Calculations with PET-OMat-S in UPET 0.3.1, done for one candidate at a time, are used to find which of 11 crystals of three elements has a Young's modulus of 215.4 GPa, within 6.0 GPa.

For each candidate, earlier calculations provide the volume per atom:

```
candidate          volume per atom (Å³)
Fe2Co3Pd3 (P-4m2)                12.953
Mn2Co3Pt3 (Pmm2)                 13.114
ScInAg2 (Heusler)                19.623
TiAl4Mo (Amm2)                   15.534
Zn7Se3S4 (R3m)                   21.646
Mn5Co4Pt (P4/mmm)                12.345
Pb7Te2S5 (C2/m)                  29.357
SrNi2O6 (P-31m)                  12.573
Hf8C5N (C222)                    14.103
Ti4ZnAu (C2/m)                   16.831
Hf3TiSi8 (C222)                  15.772
```

Since earlier results for crystals of three elements show a lower Young's modulus mostly where the volume per atom is larger, the candidates are chosen with this in mind.

First comes Pb7Te2S5, whose Young's modulus comes out as 59.4 GPa. Since the result is too low, the next candidate has a smaller volume per atom. Ti4ZnAu, with 16.831 Å³, gives 126.1 GPa. With the value below the target, Mn5Co4Pt is tried next for its smaller volume per atom of 12.345 Å³. The result is 214.0 GPa. That is close enough to 215.4 GPa, so the search stops after three runs.